The target is a mean nearest-neighbour distance of 2.638 Å for GeBi2Te2S2 (Imm2), within 0.001 Å, and the setting to be found is the pressure. All runs use r2SCAN+rVV10+SOC in the unnamed plane-wave code. Runs are possible at 0, 2, 4 and 6 GPa and at no other setting.

The first run, at 0 GPa, gives 2.651 Å. With the result too high, the choice of the next setting follows from the fact that pressure usually brings the atoms closer together. Running 4 GPa gives 2.642 Å. The straight line through the last two points crosses the target at about 5.8 GPa. Running at 6 GPa, the closest available setting, gives 2.638 Å. That is within the accepted range of the target, so the search finishes here.

A complete record of the runs, kept in the order in which they were made, is given below.

```json
[
  {"pressure (GPa)": 0, "mean nearest-neighbour distance (Å)": 2.651},
  {"pressure (GPa)": 4, "mean nearest-neighbour distance (Å)": 2.642},
  {"pressure (GPa)": 6, "mean nearest-neighbour distance (Å)": 2.638}
]
```